The task is to find the share of Ca replaced by Pb at which the shear modulus of CaF2 (fluorite) reaches 37 GPa, within 1 GPa. Calculations with r2SCAN in VASP answer it. Settings are fixed in advance. They are 0, 25, 50, 75 and 100 %, and runs are possible at these only.

First run: at 75 %, the value is 29 GPa. The value is too low. With only one run, the right direction is unclear. The second run, at 50 %, gives 33 GPa. The last two runs suggest, on a straight line, a setting of about 25 %. The nearest available one is 25 %. At 25 %, the value is 37 GPa. This lies within the tolerance. The search took three runs.